Task: find the pressure at which the density of ZnHgSeS (P3m1) reaches 6.568 g/cm³, within 0.007 g/cm³. Calculations with Stillinger-Weber in LAMMPS 22 Jul 2025. Runs are available only at 0, 0.5, 1 and 1.5 GPa.

First run at 0 GPa gives 6.518 g/cm³.

Value so far is too low. Since pressure raises the density, the next setting is 0.5 GPa, which gives 6.564 g/cm³.

This is within the tolerance around the target of 6.568 g/cm³, so the search ends here after two runs.